**Finding the biaxial strain in the (0001) plane at which ZrHfCN (R3m) reaches a given strain normal to the plane**

Using UPET and PET-OMAD-S, we sought the biaxial strain in the (0001) plane at which the strain normal to the plane of ZrHfCN (R3m) comes to -1.4 %, with a tolerance of 0.1 %. The possible settings are -2, -1, +1 and +2 %, and no others.

The first run, at -1 %, gives 0.7 %.
So far the result is too high, and a crystal that is stretched in a plane usually gets thinner across it. The search therefore moves to +2 %, with -1.4 %.
This lies close enough to the target of -1.4 %, and the search is complete after two runs.